For W2Mo2SeS7 (P3m1), the question is which biaxial strain in the (0001) plane gives a mean nearest-neighbour distance of 2.424 Å, with a tolerance of 0.001 Å. The runs use SevenNet-l3i5+D3(BJ) in SevenNet. Calculations are available only at -2, -1, 0, +1 and +2 %.

The search begins at −2 %, which gives 2.406 Å. So far the value is too low. It is known that stretching a crystal usually moves its atoms apart, and this points to 0 % as the next setting. The calculation there gives 2.418 Å. The last two runs, joined by a straight line, point to about +1.0 %. The nearest setting on offer is +1 %. It gives 2.424 Å. Since the value is now within the tolerance, no further runs are needed. The search took three runs in all.